You wanted to know what biaxial strain in the (0001) plane brings the density of Ni3PtSi4 (R3) to 8.53 g/cm³, give or take 0.01 g/cm³. I ran PBEsol calculations in VASP to find out. We can run at -4.5, -3, -1.5 and 0 %, but not at anything in between or beyond those.

A first calculation at 0 % came out at 8.35 g/cm³. So far the value had come out too low. As stretching a crystal usually lowers its density, the sensible next step was −3 %, and that run gave 8.52 g/cm³. That falls within the tolerance, so no further runs were needed.